At which biaxial strain in the (001) plane does the in-plane stress of Pt2SiSn (Pmn2_1) come to -5.013 GPa, within 0.400 GPa? Calculations with r2SCAN, carried out in VASP 6.6.1, are used to answer this. A run may be performed at each of the settings -2, -1, +1 and +2 %, but at no other setting.

The search begins at +1 %, where the result is 2.112 GPa. The result so far is too high, and since more stretching needs more tensile stress, the setting -2 % is the appropriate next step. It gives -5.148 GPa. The result agrees with the target of -5.013 GPa within the tolerance, so the search is complete after two runs.